# Tuning the minimum direct gap of HfTiS6 (single layer) by biaxial strain in its plane

The aim was to find the biaxial strain in its plane at which the minimum direct gap of HfTiS6 (single layer) came to 1.576 eV, within 0.010 eV. The runs used HSE06 in VASP 6.6.1. All crystal structures had been relaxed beforehand using PBEsol. Only a fixed set of settings was available for the simulations: -2, -1, 0, +1 and +2 %.

The initial run was made at 0 % and gave 1.501 eV.

The first value was too low. Without knowing which way to move, we ran a second calculation at +1 %, which gave 1.540 eV.

A straight line through the last two runs reached the target at about +1.9 %. The nearest available setting was +2 %, which gave 1.577 eV.

That settled it. The result lay within the tolerance, and three runs had been enough.